The formation energy of 9 crystals that contain zinc is calculated one by one with PET-OMAD-S in UPET until one comes to -0.172 eV/atom within 0.020 eV/atom. For each candidate, the mean nearest-neighbour distance is known from earlier calculations:

| candidate | mean nearest-neighbour distance (Å) |
|---|---|
| Zn4Te3Se (P-4m2) | 2.5686 |
| Zn8SeS7 (P3m1) | 2.3253 |
| Mg2ZnSi3N6 (P31m) | 1.7837 |
| SrZn3Cu2 (P6/mmm) | 2.6376 |
| Zn2Cd2HgS5 (Cm) | 2.4018 |
| Cu2ZnSnSe4 (I-42m) | 2.4164 |
| MgHf2ZnAl8N12 (Cm) | 1.9104 |
| ZnBe3Se4 (P3m1) | 2.2476 |
| Zn2Pb6Se5S3 (Pm) | 2.6694 |

Earlier results for crystals that contain zinc show that those with a larger mean nearest-neighbour distance mostly have a higher formation energy. This trend guides the choice of candidates, and it applies only to crystals that contain zinc. Zn8SeS7 comes first and gives -0.804 eV/atom. The next candidate, SrZn3Cu2, has a larger mean nearest-neighbour distance of 2.6376 Å and gives -0.174 eV/atom. With this result the crystal meets the target of -0.172 eV/atom, after two runs in all.